# Searching crystals of space group F-43m for a target band gap

Our task is to find, among 10 crystals of space group F-43m, a crystal with a band gap of 4.754 eV, within 0.100 eV. Each candidate is calculated in turn with PBEsol, using VASP. From earlier calculations we already know the mean nearest-neighbour distance of each candidate, as listed in the following table.

```
candidate   mean nearest-neighbour distance (Å)
Mg2AlPd                                   2.771
AlAg2Pd                                   2.719
YScFe4                                    2.605
AlNiRhRu                                  2.540
SrCaHfTiO6                                2.122
LiHfAlPd                                  2.709
NaYCo4O8                                  1.941
TlClO4                                    1.744
Ga4CdSnO8                                 2.054
MnAlAgPt                                  2.678
```

For crystals of space group F-43m, earlier results suggest that the mean nearest-neighbour distance and the band gap tend to move in opposite directions: a larger mean nearest-neighbour distance mostly comes with a smaller band gap. This helps us choose among the candidates.

We start with YScFe4, whose band gap comes out as 0.000 eV.

As the last result is too low, we pick TlClO4, whose mean nearest-neighbour distance of 1.744 Å is smaller, and find 4.690 eV.

With 4.690 eV, TlClO4 meets the target of 4.754 eV, after two runs in all.